At which share of Se replaced by S does the formation energy of Cu2HgSnSe4 (I-42m) reach -0.347 eV/atom, within 0.003 eV/atom? Calculations with r2SCAN in VASP 6.6.1 can answer this. Runs were possible at a fixed set of settings only. These were 0, 25, 50, 75 and 100 %.

We start at 50 %. The result is -0.357 eV/atom. The result is below the target. We need a second point to learn the direction. At 0 %, we get -0.334 eV/atom.

A straight line through the last two runs hits the target at about 28 %. The nearest available setting is 25 %. It gives -0.346 eV/atom. This is close enough to the target of -0.347 eV/atom. The search stops after three runs.